The aim of this part of the work was to locate the strain along [110] under uniaxial stress for which the uniaxial stress of AlSb (zinc blende) equals -1.949 GPa within a tolerance of 0.300 GPa. The calculations were carried out with PBEsol in VASP 6.6.1. Since runs are possible only at -3, -1.5, +1.5 and +3 %, the answer is restricted to these values.

The first calculation, at -1.5 %, gives -1.189 GPa. It is known that more stretching needs more tensile stress. As the current result was too high, this pointed to -3 % as the next setting, and the run there gave -2.456 GPa. The search ended without a suitable setting. The results for the neighbouring settings -3 % and -1.5 % bracket the target of -1.949 GPa, but neither lies within the tolerance. The closer of the two is -3 %, at -2.456 GPa, and linear interpolation between them places the target at about -2.4 %.